Target: lattice parameter c of In2CdSe4 (I-4) equal to 11.07 Å (tolerance 0.03 Å). Varied: share of Se replaced by S. Method: PBEsol, SIESTA. No runs are provided outside the set 0, 25, 50, 75 and 100 %.

Starting value: 11.28 Å at 50 %. Since the result exceeds the target and one run cannot show the trend, 25 % is tried next. Result: 11.46 Å.

From the last two points, a straight line predicts the target at about 79 %. Running at 75 %, the nearest available value, gives 11.21 Å. Continuing in the same direction, the run at 100 % gives 11.09 Å. With 11.09 Å at 100 %, the target of 11.07 Å is met after four runs.

For reference, the complete list of runs follows, ordered by time of execution.

| share replaced (%) | c (Å) |
|---|---|
| 50 | 11.28 |
| 25 | 11.46 |
| 75 | 11.21 |
| 100 | 11.09 |